Among 12 crystals that contain gallium, one with a formation energy of -2.0590 eV/atom, within 0.0600 eV/atom, is sought. Each candidate gets its own LDA calculation in CP2K 2026.2.

Each candidate and its mean nearest-neighbour distance, computed earlier:

```
candidate,mean nearest-neighbour distance (Å)
Ga3InTe4 (P3m1),2.60
ScGaTe2H2 (Pmm2),2.20
Ga7SbAs5P (R3m),2.43
Ga2SeS (P-3m1),2.38
Ga2Bi2Te3 (R-3m),2.86
Y2ScGaN4 (R-3m),2.26
Ga3InSb3As (P3m1),2.59
Al2GaSb2P (Cm),2.45
AlGa5In2As8 (Cm),2.45
Ca2GaSb (Amm2),2.92
AlGa2InS6 (Cm),2.31
Ga4GeO8 (C2/m),1.84
```

Earlier results for crystals that contain gallium show that those with a larger mean nearest-neighbour distance mostly have a higher formation energy. This guides the choice.

The first candidate is Ca2GaSb. Its formation energy comes out as -0.7795 eV/atom. The value lies above the target. A smaller mean nearest-neighbour distance is called for, and AlGa2InS6, at 2.31 Å, gives -0.8679 eV/atom. Since the value is too high, Ga4GeO8 is tried next for its smaller mean nearest-neighbour distance of 1.84 Å. It gives -2.0858 eV/atom. Close enough to -2.0590 eV/atom, so this crystal is the one looked for.